Calculations with PBE in FLEUR are used to identify which of 12 crystals of space group R3m has a Fermi velocity of 4.7 ×10⁵ m/s, within 0.1 ×10⁵ m/s. The candidates are treated one at a time. All values refer to crystal structures that had been relaxed with PBEsol in an earlier step.

The known mean atomic masses of the candidates are listed in the table below.

```
candidate  mean atomic mass (u)
PtPbTeS                   140.5
TaVCN                      64.5
TiMoN                      52.6
AuBiTe2                   165.3
TaNbCN                     75.0
InCuSO                     56.6
HgPbTeSe                  153.6
GePb2C                    124.8
HfVCN                      63.9
NbCrCN                     42.7
TiVCN                      31.2
KTiPCl                     38.3
```

The choice is guided by earlier results for crystals of space group R3m, in which those with a higher mean atomic mass mostly also have a higher Fermi velocity.

For InCuSO, the first candidate, the calculated Fermi velocity is 3.4 ×10⁵ m/s.

This is too low, so a crystal with a higher mean atomic mass is taken next: TaNbCN, whose mean atomic mass is 75.0 u. It gives 7.8 ×10⁵ m/s.

A straight line through the last two results puts the target at a mean atomic mass of about 62.0 u. Of those left, HfVCN comes nearest (63.9 u), and it gives 4.0 ×10⁵ m/s.

A straight line through the last two results puts the target at a mean atomic mass of about 65.9 u. TaVCN comes nearest among those left, at 64.5 u. It gives 4.7 ×10⁵ m/s.

This crystal is therefore the one sought, and the search ends.